The target was an ionisation energy of 5.15 eV, within 0.05 eV, among 9 films with (11-20) faces. Calculations used WC in GPAW 26.7.0, one candidate at a time. The crystal structures had been relaxed with PBEsol before these calculations.

The band gap of each candidate was known from earlier calculations and is listed below.

```
candidate        crystal structure                   film  band gap (eV)
Ga4AsPN2(11-20)                  –  7 Å, P at the surface           0.65
MgZnSe2(11-20)                 R3m                 10.2 Å           2.14
In2AsN(11-20)                  R3m                  3.9 Å           1.48
Cd2AsCl(11-20)                P3m1                  4.4 Å           1.76
Zn2TeS(11-20)                  R3m                  4.0 Å           2.89
SnPbTe2(11-20)                R-3m                  9.0 Å           0.69
SrAl2Si2(11-20)              P-3m1                  8.4 Å           0.40
AlBPN(11-20)                   R3m                  4.7 Å           0.43
SnGeSiC(11-20)                P3m1                  7.4 Å           0.26
```

Earlier results for films with (11-20) faces showed that those with a larger band gap mostly had a higher ionisation energy. This trend guided the choice of candidates. First, SrAl2Si2(11-20) was calculated. Its ionisation energy came out as 3.65 eV. Below target, so the search moved to a larger band gap: MgZnSe2(11-20) (2.14 eV) gave 5.91 eV. The last two results, joined by a straight line, pointed to a band gap of about 1.55 eV. Among the remaining crystals, In2AsN(11-20) was closest at 1.48 eV, giving 5.13 eV. It matched 5.15 eV within the tolerance, which identified it as the crystal looked for. The search took three runs.